The aim is to find, among 8 single layers, one with an electron affinity of 4.942 eV, within 0.060 eV. We calculate the electron affinity for one candidate at a time with optB86b-vdW in VASP. For the structures, we relied on a prior relaxation with PBE+D3(BJ).

The band gap of every candidate is already known from earlier calculations:

| candidate | band gap (eV) |
|---|---|
| WMo2S6 | 1.7 |
| MoSe2 | 1.6 |
| Bi2Te3 | 1.1 |
| Hf2TiS6 | 0.5 |
| MoS2 | 1.8 |
| Bi4Te2Se3S | 0.8 |
| ZrSnS4 | 0.2 |
| Zr2HfS6 | 1.1 |

In earlier results for single layers, the ones with a larger band gap have mostly had a smaller electron affinity. We use this to pick the next candidate.

A first calculation for Hf2TiS6 gives an electron affinity of 5.717 eV.

Too high. We move to a larger band gap and try Bi2Te3 (1.1 eV), which gives 4.463 eV.

From the last two results, a straight line suggests a band gap of roughly 0.9 eV. We try Bi4Te2Se3S (0.8 eV), the nearest remaining, and get 4.905 eV.

So this is the crystal we were looking for.